For MgF2 (rutile), the thickness of a film with (100) faces that brings the mean nearest-neighbour distance to 1.951 Å within 0.002 Å was sought through calculations with PET-MAD-S 1.6 in UPET 0.3.1. No settings other than 4.6, 6.9, 9.3 and 11.6 Å can be used in the calculations.

The calculation at 9.3 Å, the first of the series, gave 1.946 Å.

As the value was too low and the direction of change was not yet known, a second run was made at 6.9 Å. It gave 1.937 Å.

The direction proved wrong, and a run on the opposite side at 11.6 Å gave 1.952 Å.

This lies within the tolerance, and the search was ended after three runs.